Which pressure gives Ga2B3P2N3 (Cm) the density we want

Goal: find the pressure at which the density of Ga2B3P2N3 (Cm) is 4.70 g/cm³, give or take 0.02 g/cm³. The calculations are done with PBE in VASP. Runs can only be done at the following settings: 0, 5, 10 and 15 GPa.

At 0 GPa, the first calculation gives 4.37 g/cm³. So far the result is too low. The physics helps here: pressure raises the density. Following that, we go to 5 GPa, which gives 4.49 g/cm³. Drawing a straight line through the last two results puts the target near 13.7 GPa. We run the closest setting, 15 GPa, and get 4.71 g/cm³. That lands within the tolerance, so we are done after three runs.